Among 12 crystals that contain tungsten, which one has a formation energy of -0.401 eV/atom? The tolerance is 0.030 eV/atom. Candidates are calculated one after another with SevenNet-0 in SevenNet.

The candidates and their volumes per atom, known from earlier calculations, are shown in the table below.

| candidate | structure | volume per atom (Å³) |
|---|---|---|
| W3MoSi7Ge | Imm2 | 13.90 |
| HfTaW | Imma | 19.35 |
| WMoN2 | Pmm2 | 10.41 |
| WN | WC type | 10.40 |
| TiNiWMo | F-43m | 14.63 |
| Ti2W3 | I4/mmm | 16.04 |
| HfWN2 | P-6 | 11.52 |
| HfWN2 | P4/mmm | 11.06 |
| W3Mo | Fm-3m | 16.15 |
| WSi2 | P6_422 | 13.66 |
| TaWMoP3 | P3m1 | 15.01 |
| Mn3Co4WP4 | Pm | 11.53 |

Earlier results indicate a rule for crystals that contain tungsten. Those with a larger volume per atom mostly show a higher formation energy. The search relies on this rule.

Candidate one is HfWN2 (P-6). Its calculated formation energy is -0.788 eV/atom.

This is too low. A crystal with a larger volume per atom is next: Ti2W3, with 16.04 Å³. It gives -0.115 eV/atom.

From a linear estimate through the last two points, the target lies at a volume per atom of about 14.12 Å³. W3MoSi7Ge, at 13.90 Å³, comes closest and returns -0.399 eV/atom.

This crystal meets the requirement. The search ends after three runs.